We sought the strain along [010] under uniaxial stress at which the uniaxial stress of ZrHfTi2Si4Ge4 (C222) reaches −1.807 GPa, within 0.200 GPa, using CHGNet 0.3.0 calculations in the chgnet package. Runs are available at -1.5, -0.75, +0.75 and +1.5 % and at no other settings.

A calculation at −0.75 % gives a value of −1.171 GPa.

The value obtained so far is too high. Since more stretching needs more tensile stress, the next run was made at −1.5 %, which gives −2.282 GPa.

Settings −1.5 % and −0.75 % are adjacent among those available, and the target of −1.807 GPa lies between their results, yet neither result falls within the tolerance. The closer of the two is −1.5 %, with −2.282 GPa. A linear interpolation between the two results reaches the target at about −1.18 %.